Which of 13 crystals of space group P4mm has a minimum direct gap of 0.950 eV, within 0.070 eV? To answer this, candidates are calculated one after another using rev-vdW-DF2 in VASP 6.6.1.

The formation energy of each candidate is known from earlier calculations and is listed below.

| candidate | formation energy (eV/atom) |
|---|---|
| MgSnO3 | -1.9148 |
| MgZrO3 | -2.9932 |
| MgSn2O3 | -1.7700 |
| ZnCdPb2O4 | -1.1305 |
| MgHfO3 | -3.0750 |
| CaCdSnO3 | -1.6919 |
| MgZnSnO3 | -1.6739 |
| Zn2Ge3Pb3O8 | -1.1651 |
| MgTiO3 | -2.9507 |
| MgGeO3 | -2.0509 |
| MgTiSe3 | -0.8151 |
| Zn2GeSn3O6 | -1.2821 |
| LiPO2 | -1.4928 |

For crystals of space group P4mm, previous results indicate that the minimum direct gap is mostly smaller where the formation energy is higher, and the search makes use of this. The search starts with MgHfO3, which gives 2.308 eV. The result lies above the target. The next choice, CaCdSnO3, has a higher formation energy of -1.6919 eV/atom and gives 0.936 eV. With this the search is complete after two runs: this is the crystal required.